Search over strain along [010] under uniaxial stress for a chosen band gap of SrHgPBr (Pmm2)

The question for this entry: at which strain along [010] under uniaxial stress does the band gap of SrHgPBr (Pmm2) reach 0.43 eV, within 0.01 eV? We answer it with PBE+D3(BJ) calculations in the unnamed code. Runs are possible only at -2, -1, 0, +1 and +2 %.

Our first setting is 0 %. It gives 0.47 eV. Above target. To learn which way the value moves, we run at -1 % as well and obtain 0.45 eV. The linear estimate from the two latest results is about -2.0 %. At -2 %, the nearest available setting, the result is 0.42 eV. This is close enough. The answer is -2 %, with 0.42 eV.